The aim was to find the biaxial strain in the (001) plane at which the density of ZrTaC2 (P4/mmm) reached 10.25 g/cm³, within 0.03 g/cm³. This was determined by calculations with PET-MAD-S 1.6 in UPET 0.3.1. The calculations were restricted to -1.6, -0.8, 0, +0.8 and +1.6 %, and no other settings were available.

The initial setting was +0.8 %, for which 10.09 g/cm³ was obtained. The current value was too low, and because stretching a crystal usually lowers its density, the search turned to the side this implied. At 0 % the result was 10.23 g/cm³. The value was within the tolerance, so the search concluded after two runs.